For AlP (R-3m), the share of P replaced by As is varied until the volume per atom reaches 22.76 Å³, within 0.10 Å³. Each value comes from LDA in CP2K 2026.2. Settings available for runs: 0, 25, 50, 75 and 100 %. Intermediate values are not covered.

We start at 0 % and obtain 20.52 Å³.

50 % is tried next and gives 21.80 Å³. It was the only direction left, because the first run used an extreme setting and its value was too low.

Not far enough yet. Going further, to 100 %, gives 23.12 Å³.

The last two runs, joined by a straight line, point to about 86 %. The closest setting we can use is 75 %, giving 22.45 Å³.

Between 75 % and 100 % there is no further setting, and the target 22.76 Å³ lies between their results. Neither is within the tolerance. The closest result is 22.45 Å³, from 75 %. Interpolating linearly, the target would be met at about 87 %.